The search ran over 12 crystals of space group P-62m, looking for a band gap of 2.238 eV within 0.090 eV. Candidates were calculated one after another with rev-vdW-DF2 in VASP. Earlier calculations had already given us the mean nearest-neighbour distance of all the candidates. They are listed here.

| candidate | mean nearest-neighbour distance (Å) |
|---|---|
| InBN2 | 1.636 |
| Nb2WMo3Se6S6 | 2.486 |
| ScB5N6 | 1.511 |
| GaInN2 | 1.907 |
| AlBP2 | 1.984 |
| B6PN5 | 1.499 |
| NbW2Mo3Se6S6 | 2.480 |
| GaBN2 | 1.565 |
| Mo6As5P | 2.512 |
| ScBN2 | 1.633 |
| Al5BN6 | 1.694 |
| B6AsN5 | 1.512 |

The choice was guided by earlier results for crystals of space group P-62m, where those with a larger mean nearest-neighbour distance mostly had a smaller band gap. The search began with ScB5N6, at 2.349 eV. To bring the value down, the next pick had a larger mean nearest-neighbour distance. It was GaBN2, whose mean nearest-neighbour distance was 1.565 Å, and the result was 2.325 eV. That result met the target, and we were done after two runs.